Setting the volume per atom of NbInC2 (P6_3mc) by biaxial strain in the (0001) plane

Objective: find the biaxial strain in the (0001) plane at which the volume per atom of NbInC2 (P6_3mc) reaches 14.92 Å³, within 0.03 Å³. Method: PET-MAD-S 1.6+D3(BJ) calculations in UPET. Calculations can be carried out for -4.5, -3, -1.5 and 0 % only, and at no other setting.

Run 1 at −4.5 %: 14.70 Å³. The current value is too low. Since stretching a crystal usually gives it more volume, the next run uses −1.5 %. It gives 15.10 Å³. The last two runs, joined by a straight line, give an estimate of about −2.8 %. The next run is at −3 %, the nearest setting available, and gives 14.93 Å³. This is within tolerance of the target, and the search ends.